### Which of the crystals of space group Pm that contain oxygen has the wanted minimum direct gap

mBJ calculations in VASP are used to find, among 11 crystals of space group Pm that contain oxygen, one with a minimum direct gap of 2.52 eV. A result within 0.10 eV counts as a match. Candidates are calculated one by one. The crystal structures had been relaxed with PBEsol before these calculations. Known values of mean atomic mass for the candidates:

\begin{tabular}{lr}
\hline
candidate & mean atomic mass (u) \\
\hline
KInH2O2 & 31.3 \\
ZrSi2GeO8 & 29.0 \\
GaIn3O6 & 51.0 \\
ScAl3O6 & 22.2 \\
MgZn2CdO4 & 41.4 \\
ZnSnO2 & 54.0 \\
HfMoO5 & 50.6 \\
HfSi2GeO8 & 36.3 \\
Si2GeSnO8 & 31.3 \\
Ag2H2SeO & 52.1 \\
MgZn3O4 & 35.6 \\
\hline
\end{tabular}

For crystals of space group Pm that contain oxygen, the minimum direct gap mostly falls as the mean atomic mass rises. Earlier results show this. The choice of the next candidate follows it. The first candidate is ScAl3O6. Its minimum direct gap comes out at 5.41 eV. The result is above the target. The next candidate should have a higher mean atomic mass. MgZn2CdO4, at 41.4 u, gives 2.53 eV. The target is met by MgZn2CdO4, whose value is 2.53 eV.